## Pressure required for a given volume per atom of Ge6TeSe5 (C2/m)

The aim is to find the pressure at which Ge6TeSe5 (C2/m) has a volume per atom of 21.74 Å³, within 0.10 Å³. The volume per atom is calculated with MS2 in VASP. Only the settings 0, 2, 4 and 8 GPa are accessible to the calculations.

Run 1 is made at 0 GPa. Result: 22.45 Å³. So far the result is too high. It is known that pressure lowers the volume per atom. The next setting is therefore 4 GPa, and it yields 21.16 Å³. Fitting a straight line to the last two results puts the target near 2.2 GPa. The run is made at 2 GPa, the nearest available setting, and gives 21.73 Å³. This meets the target of 21.74 Å³ within the tolerance, and the search is complete after three runs.